### Finding the biaxial strain in the (001) plane that gives Co3Ni3Pd2 (Pm) a chosen density

For Co3Ni3Pd2 (Pm), the goal is a density of 9.434 g/cm³, with a tolerance of 0.020 g/cm³. The setting to vary is the biaxial strain in the (001) plane, and each run is an EAM calculation in LAMMPS. The available runs cover -2, -1, 0, +1 and +2 % and nothing in between.

The search opens at 0 %, where the result is 9.657 g/cm³. So far the result is too high, and stretching a crystal usually lowers its density. That points the search toward +1 %, where the value becomes 9.542 g/cm³.

The last two results, joined by a straight line, suggest about +1.9 %. At +2 %, the nearest setting on offer, the value is 9.433 g/cm³. This lies close enough to the target to end the search.